**Data on crystals that contain tungsten: selection by shear modulus**

A crystal with a shear modulus of 96.23 GPa, to within 4.00 GPa, is to be found among 14 crystals that contain tungsten. Each candidate is calculated in turn with PET-MAD-S 1.6 in UPET.

The following table lists the candidates together with their volume per atom, taken from earlier calculations.

\begin{tabular}{lrr}
\hline
candidate & structure & volume per atom (Å³) \\
\hline
Ti3Al2W & P4/mmm & 16.1 \\
TiAl6W & P4/mmm & 15.1 \\
ZrHfW2Mo2 & Imm2 & 18.2 \\
RuWO4 & Cmmm & 10.9 \\
ZrCu2WO6 & R-3 & 11.2 \\
WMoSiN & Pmm2 & 12.8 \\
V3W5 & Im-3m & 15.0 \\
HfNb2WN4 & Pmm2 & 10.7 \\
TaWSi3Ge & Cm & 14.3 \\
ZrWSi4 & F222 & 14.7 \\
WMoSi2Ge2 & Amm2 & 14.1 \\
WGe2 & I4/mmm & 15.0 \\
ZrW2N3 & Cmc2\_1 & 10.8 \\
TaWSi2Ge2 & P4mm & 14.6 \\
\hline
\end{tabular}

In the earlier results for crystals that contain tungsten, the shear modulus was mostly lower for crystals whose volume per atom is larger. This trend guided the order in which candidates were examined.

1. The calculation for the first candidate, TaWSi2Ge2, yields 143.48 GPa.
2. With the result too high, ZrHfW2Mo2 is taken next, as its volume per atom of 18.2 Å³ is larger. It gives 81.96 GPa.
3. With the result too low, Ti3Al2W is taken next, as its volume per atom of 16.1 Å³ is smaller. It gives 57.55 GPa.
4. Contrary to the rule of thumb, Ti3Al2W lies further from the target. The volume per atom alone therefore does not decide the result, and the search goes on. A crystal with a smaller volume per atom is required, as the last value is too low. ZrWSi4, whose volume per atom is 14.7 Å³, yields 119.15 GPa.
5. A straight line through the last two results puts the target at a volume per atom of about 15.2 Å³. Of the remaining candidates, TiAl6W comes closest (15.1 Å³), and it gives 90.14 GPa.
6. Since the value is too low, a candidate with a smaller volume per atom is chosen. V3W5 (15.0 Å³) gives 93.56 GPa.

The target 96.23 GPa is thereby met, so this crystal was taken as the one looked for.